# Finding the strain along [010] under uniaxial stress that gives Al4SbAsP2 (Pmm2) a target maximum zone-centre phonon frequency without LO shift

Using SevenNet-l3i5 in SevenNet, I searched for the strain along [010] under uniaxial stress that gives Al4SbAsP2 (Pmm2) a maximum zone-centre phonon frequency without LO shift of 373.8 cm⁻¹, within 0.1 cm⁻¹. My calculations cover -2, -1, 0, +1 and +2 % and nothing else.

My first run is at 0 % and yields 374.9 cm⁻¹.

Too high so far. Since a single run does not fix the direction, I run at -1 % as well and get 380.0 cm⁻¹.

That moved away from the target, so the next run is at +1 %, on the other side, with 373.8 cm⁻¹.

This is within the tolerance, so I stopped after three runs.

The following table gives every run from the steps above, listed in the order I ran them.

| strain (%) | max. phonon at Γ, no LO shift (cm⁻¹) |
|---|---|
| 0 | 374.9 |
| -1 | 380.0 |
| 1 | 373.8 |